The aim here is to find the biaxial strain in the (100) plane at which CdSiAs2 (I-42d) has a volume per atom of 23.797 Å³, within 0.050 Å³. The volume per atom was calculated with r2SCAN in the unnamed plane-wave code. The setting can take only the values -1, 0, +1 and +2 %, and no other values were available for the calculations.

The first run, at 0 %, gives 23.946 Å³. At this point the value is too high. It is known that stretching a crystal usually gives it more volume. Following this, we chose -1 %, which gives 23.703 Å³. The search ends without a setting that satisfies the tolerance. Although the target of 23.797 Å³ falls between the results at -1 % and 0 %, both miss it by more than the tolerance. The nearer result is that of -1 %, at 23.703 Å³, and interpolating linearly gives about -0.6 %.